The volume per atom of GaBAsN (P-6m2) should come to 15.39 Å³, within 0.01 Å³. The question is which strain along [11-20] under uniaxial stress achieves this. Runs with PET-OMAD-S+D3(BJ) in UPET 0.3.1 are used to find out. The search is limited to -1, 0, +1 and +2 %. Runs cannot be made at any other setting.

The first run is at 0 %. It gives 15.31 Å³. The value so far is too low. It is known that stretching a crystal usually gives it more volume. The next setting is therefore +2 %. It gives 15.47 Å³. A straight line through the last two runs reaches the target at about +1.0 %. The nearest available setting is +1 %. It gives 15.39 Å³. This lies within the tolerance. The search took three runs.